It was to be found which of 15 aluminium vacancies reaches a defect formation energy of 2.971 eV, within 0.500 eV. For this, the candidates were calculated one at a time with MACE-MPA-0, using MACE 0.3.16. From earlier calculations, the following values of outward shift of the neighbours are available for the candidates:

| candidate | crystal structure | defect | mean outward shift of neighbours (Å) |
|---|---|---|---|
| Al4Sb2AsP | R3m | Al vacancy (next to 1 P and 3 Sb), cell of 31 atoms | −0.3 |
| Al2SiO5 | Pnnm | Al vacancy (6-fold site), cell of 31 atoms | 0.3 |
| Al2Ga2AsP3 | Pmm2 | Al vacancy, cell of 31 atoms | −0.2 |
| Al2GaAsP2 | P3m1 | Al vacancy (next to 4 P), cell of 23 atoms | −0.1 |
| TiAl2CoNi2 | Amm2 | Al vacancy (next to 4 Al, 4 Co, 4 Ni and 2 Ti), cell of 23 atoms | 0.0 |
| Al2BiAs | P3m1 | Al vacancy (next to 1 As and 3 Bi), cell of 35 atoms | −0.3 |
| TiNb2Al9 | C2/m | Al vacancy (site 2 of 5), cell of 35 atoms | −0.1 |
| AlAg | WC type | Al vacancy, +0.8% biaxial strain in the (0001) plane, cell of 35 atoms | 0.0 |
| Al8As5P3 | Cm | Al vacancy (site 5 of 8), cell of 31 atoms | −0.2 |
| Al2In3P5 | Imm2 | Al vacancy, cell of 29 atoms | −0.1 |
| ScAlO3 | R-3 | Al vacancy, cell of 39 atoms | 0.2 |
| Al2Ga2Sb2AsP | Pm | Al vacancy (next to 1 As and 3 Sb), cell of 31 atoms | −0.4 |
| LiAlO2 | P4_12_12 | Al vacancy, cell of 31 atoms | 0.2 |
| AlInSbAs | R3m | Al vacancy, cell of 27 atoms | −0.3 |
| InAlN2 | I-42d | Al vacancy, cell of 31 atoms | 0.2 |

The candidates were chosen with the help of earlier results for aluminium vacancies, in which a larger outward shift of the neighbours mostly goes together with a higher defect formation energy. For the Al vacancy in Al2GaAsP2, the first candidate, the defect formation energy came out as 3.804 eV. The result exceeded the target, and the Al vacancy in Al2Ga2AsP3, whose outward shift of the neighbours was −0.2 Å, was chosen for its smaller outward shift of the neighbours. It gave 3.308 eV. With this value the target of 2.971 eV is reached within the tolerance, and this crystal was taken as the answer after two runs.